The question addressed here is which biaxial strain in the (001) plane gives ZrTaCo4Si4 (Cmmm) a density of 7.92 g/cm³, to within 0.02 g/cm³. Runs are carried out with HSE06 in the unnamed plane-wave code. It should be borne in mind that the workflow permits runs at -1.6, -0.8, 0, +0.8 and +1.6 % alone.

Run one is made at 0 % and gives 8.12 g/cm³. The value so far is too high. Since stretching a crystal usually lowers its density, the next setting lies on the side this indicates, and +0.8 % gives 8.02 g/cm³. Fitting a straight line to the last two results puts the target at roughly +1.60 %. The closest setting that can be used is +1.6 %, and it gives 7.92 g/cm³. The target is reached to within tolerance, and the search ends.

For reference, the runs are summarised below in the sequence in which they were made.

```
strain (%),density (g/cm³)
0,8.12
0.8,8.02
1.6,7.92
```